Searching crystals that contain magnesium for a chosen band gap

Among 13 crystals that contain magnesium, we look for a band gap of 3.39 eV with a tolerance of 0.10 eV. The band gap of each candidate is calculated with PBEsol in GPAW 26.7.0, one at a time. The structures used here are not relaxed with the same method. They were relaxed earlier with PBE.

The mean atomic mass is known for all candidates and is given below.

\begin{tabular}{lrr}
\hline
candidate & structure & mean atomic mass (u) \\
\hline
MgIn3Pt2 & R3m & 126.49 \\
Mg2CrFe & P4/mmm & 39.11 \\
MgBeS4 & P2\_1/c & 26.93 \\
Mg2Pb & antifluorite & 85.27 \\
Mg3Se2S & Imm2 & 43.82 \\
Mg2SiO4 & I4/mmm & 20.10 \\
MgSnO3 & R-3 & 38.20 \\
Mg2ZnCdS4 & I-42m & 44.33 \\
KMgF3 & cubic perovskite & 24.08 \\
Ba2MgIrO6 & Fm-3m & 58.72 \\
Mg5Te3Se2 & C2/m & 66.23 \\
Mg4ZnO5 & I4/m & 24.26 \\
Mg4Te2SeS & P4/mmm & 57.93 \\
\hline
\end{tabular}

To decide which candidate to try, we use what is known about crystals that contain magnesium. Earlier results show that those with a higher mean atomic mass mostly have a smaller band gap.

Starting with Mg4ZnO5, we obtain 3.07 eV.

To raise the result, we choose a lower mean atomic mass. The candidate Mg2SiO4 (20.10 u) gives 3.40 eV.

The result lies within the tolerance around the target, which makes this crystal the answer to the search.